We look for a density of 6.4 g/cm³, within 0.1 g/cm³, among 11 crystals of space group P-3m1. One crystal is calculated at a time. The method is rVV10, and the program is the unnamed code. For every candidate, the mean atomic mass is already available. The list follows.

| candidate | mean atomic mass (u) |
|---|---|
| VCrTe4 | 102 |
| InAuB2C2 | 60 |
| Sc2AlN3 | 26 |
| MoSn3Se8 | 90 |
| NbSe2 | 84 |
| In2Ge2O5 | 51 |
| VSe2 | 70 |
| WMoSe4 | 99 |
| TaSn4S10 | 65 |
| W2Se3S | 106 |
| Ni2Pb2Te5 | 130 |

Earlier results for crystals of space group P-3m1 show a trend. Those with a higher mean atomic mass mostly have a higher density. This trend guides the choice of candidates.

For NbSe2, the first candidate, the density is 6.1 g/cm³.

The last result is too low. A higher mean atomic mass should help, so MoSn3Se8 (90 u) is calculated. It gives 5.9 g/cm³.

The result for MoSn3Se8 moved away from the target, against the rule of thumb. So the mean atomic mass is not all that counts. The search goes on. As the result is too low, VCrTe4 is taken next, its mean atomic mass of 102 u being higher. The calculation gives 6.4 g/cm³.

The search is complete after three runs. This crystal meets the target.